The question is which of 10 crystals that contain hafnium has an effective electron mass of 0.19 mₑ, within 0.02 mₑ. I answer it by calculating the candidates one after another with PBEsol in CP2K.

Before choosing, I collected the band gap of each candidate from earlier calculations, as shown in the following table.

| candidate | band gap (eV) |
|---|---|
| HfO2 (rutile) | 3.965 |
| Lu4HfSe4O4 (C2/m) | 0.853 |
| HfZnO3 (R3c) | 3.499 |
| ZrHfSe2O2 (Pmm2) | 0.534 |
| Mg2ZrHfO6 (I4/m) | 1.997 |
| K4HfCO6 (Imm2) | 3.407 |
| ZrHfGe2O8 (Cm) | 2.748 |
| Ba2SrHf3O9 (P-3m1) | 3.553 |
| HfSi5N8 (Pm) | 2.810 |
| Sr2ZrHfO6 (R3m) | 3.593 |

I used a trend from earlier results for crystals that contain hafnium. Those with a larger band gap mostly also have a larger effective electron mass.

Starting with Ba2SrHf3O9, I get 0.44 mₑ for the effective electron mass.

Since the result is too high, I moved to Mg2ZrHfO6, whose band gap is smaller at 1.997 eV. The result is 0.32 mₑ.

The value is above the target. I therefore chose Lu4HfSe4O4, with its smaller band gap of 0.853 eV, and got 0.30 mₑ.

Above target, so the next candidate is ZrHfSe2O2, with a smaller band gap of 0.534 eV. It gives 0.20 mₑ.

This is the crystal I was looking for, so the search ends after four runs.